The task is to find, among 12 sheets that contain sulfur, a crystal with a maximum atomic spin moment of 3.84 μB, to within 0.10 μB. Each candidate is calculated separately with LDA in GPAW.

The mean nearest-neighbour distance of each candidate has been calculated before. These results are collected below.

| candidate | mean nearest-neighbour distance (Å) |
|---|---|
| MnSnP2S6 | 2.1680 |
| MnSnP2Se5S | 2.2687 |
| VPtSn2S8 | 2.3661 |
| MnSnP2Se4S2 | 2.2354 |
| VS2 | 2.3097 |
| CrCoS2Br2 | 2.2997 |
| CoWS2Br2 | 2.3667 |
| CrSBr | 2.3758 |
| HfVSeS3 | 2.3941 |
| MnGe2S4 | 2.3451 |
| VCoS2Br2 | 2.3034 |
| MnSnP2SeS5 | 2.1791 |

We can make use of earlier results for sheets that contain sulfur. In those, the mean nearest-neighbour distance and the maximum atomic spin moment mostly move in opposite directions, so a larger mean nearest-neighbour distance points to a smaller maximum atomic spin moment.

Our first calculation is for CrSBr. The maximum atomic spin moment is 2.66 μB. The result falls short of the target. So we look for a smaller mean nearest-neighbour distance and take VS2, with 2.3097 Å. Its result is 0.00 μB. The result for VS2 moved away from the target, against the rule of thumb. So the mean nearest-neighbour distance is not all that matters. The search goes on. We are below the target, so the next crystal should have a smaller mean nearest-neighbour distance. MnSnP2S6 fits, with 2.1680 Å, and gives 3.96 μB. The last two results define a straight line. It reaches the target at a mean nearest-neighbour distance of roughly 2.1723 Å, so we take MnSnP2SeS5, with 2.1791 Å. The result is 3.95 μB. Too high. To bring the value down, we move to a larger mean nearest-neighbour distance. The next candidate is MnSnP2Se4S2 with 2.2354 Å, and it gives 3.92 μB. The result lies within the tolerance, so we have found the crystal we wanted after five runs.